For 13 crystals that contain oxygen I look for a minimum direct gap of 3.503 eV, allowing 0.100 eV. The minimum direct gap is calculated in GPAW with PBE, one candidate after another.

For each candidate, the table gives its formation energy from earlier calculations.

```
candidate           formation energy (eV/atom)
Na2TaNbO6 (R-3)                        −2.5723
ZrHfSiO6 (P3m1)                        −2.7163
HfSiO4 (I4_1/amd)                      −3.1027
BaMgCdTeO6 (F-43m)                     −1.7227
Sr2HfSnO6 (P4/mmm)                     −2.7375
CsYTi2O6 (P4/mmm)                      −2.8128
Lu2O3 (Ia-3)                           −3.5049
YAgSO (Pmm2)                           −1.6340
NaNbO3 (P4/mbm)                        −2.5138
HgAs2O6 (P-31m)                        −0.9698
GeSiO3 (Amm2)                          −1.8073
KCu7O4 (C2/m)                          −0.4828
ScTaPb2O6 (Fm-3m)                      −2.3283
```

I choose candidates with the help of earlier results for crystals that contain oxygen: in these, the formation energy and the minimum direct gap mostly move in opposite directions, so a higher formation energy points to a smaller minimum direct gap.

The first candidate is GeSiO3, and its minimum direct gap comes out as 2.998 eV. Too low. I therefore pick ScTaPb2O6, whose formation energy is lower at −2.3283 eV/atom, and obtain 2.567 eV. Contrary to the rule of thumb, ScTaPb2O6 lands further from the target. The formation energy evidently does not decide everything, and the search goes on. To bring the value up I take CsYTi2O6, whose formation energy of −2.8128 eV/atom is lower. It yields 1.762 eV. This goes against the rule: CsYTi2O6 lies further from the target than before. So formation energy alone does not settle the matter, and I continue. Since the result lies below the target, I choose a candidate with a lower formation energy. It is Lu2O3 (−3.5049 eV/atom), and the result is 3.526 eV. This is the crystal I was looking for.